# The minimum direct gap of crystals that contain carbon and the search for a given value

Which of 14 crystals that contain carbon has a minimum direct gap of 2.2 eV, within 0.3 eV? To find out, I calculated the minimum direct gap of the candidates one at a time with HSE06@PBE in GPAW. For the structures themselves, I relied on an earlier relaxation with PBEsol.

Below is the mean atomic mass of every candidate, which did not need to be calculated:

```
candidate      structure  mean atomic mass (u)
MgC2              I4/mmm                  16.1
SnCO4                 Cc                  32.5
Mg2Ag2CS            P4mm                  51.4
BC2N                Pmm2                  12.2
Hf2Si3C5            P3m1                  50.1
Ge3CO8                C2                  29.8
Rb4PdPtC4           C2/m                  69.1
SrC2N2O2            C2/c                  24.5
Sn2CO2             I-4m2                  56.3
SiCO4                 P2                  17.3
SrTe2C2N2           C2/c                  56.4
Al2H2C             I-4m2                  13.6
CO2             P4_32_12                  14.7
BaSnC2S2N2Cl2         Pm                  44.3
```

To choose the next candidate, I relied on earlier results for crystals that contain carbon: those with a higher mean atomic mass mostly show a smaller minimum direct gap. For SnCO4, the first candidate, the result was 4.3 eV. The result being too high, the next candidate was Hf2Si3C5, which has a higher mean atomic mass (50.1 u). It gave 2.1 eV. This is the crystal sought. The search took two runs in total.